## Finding the share of Ge replaced by C that gives SiGe (Imm2) a wanted volume per atom

At which share of Ge replaced by C does the volume per atom of SiGe (Imm2) reach 19.2 Å³, within 0.6 Å³? We answer this with PET-OMat-S calculations in UPET 0.3.1. The choice is limited to 0, 16.7, 66.7, 83.3 and 100 %, the only settings at which runs can be made.

The search begins at 100 %, which gives 10.8 Å³.

The first result, taken at an end of the range, was too low. That leaves settings on one side only, so we go on with 66.7 %, which yields 13.8 Å³.

Draw a straight line through the last two results: it hits the target near 7 %. The nearest setting we can use is 0 %, and it gives 21.9 Å³.

A linear estimate from the last two runs points to about 22 %, so we run at 16.7 %, the closest setting, and get 19.5 Å³.

The result is within the tolerance, so no more runs are needed. The search took four runs.